## Finding the pressure that gives KF (rock salt) a chosen change in volume per atom

We want to find the pressure at which the change in volume per atom of KF (rock salt) reaches -10.425 %, within 0.500 %. To answer this, we run PET-MAD-S 1.6 calculations in UPET 0.3.1. Calculations can be run only at the settings 2.5, 5, 7.5 and 10 GPa.

We begin at 7.5 GPa, which gives -13.803 %.
The value is below the target. With only one run we cannot yet tell the direction, so we try 10 GPa next, which gives -16.640 %.
By a linear estimate through the last two runs, the target lies near 4.5 GPa. The run at 5 GPa, the nearest available setting, gives -10.345 %.
This value is close enough to the target, so the search is finished.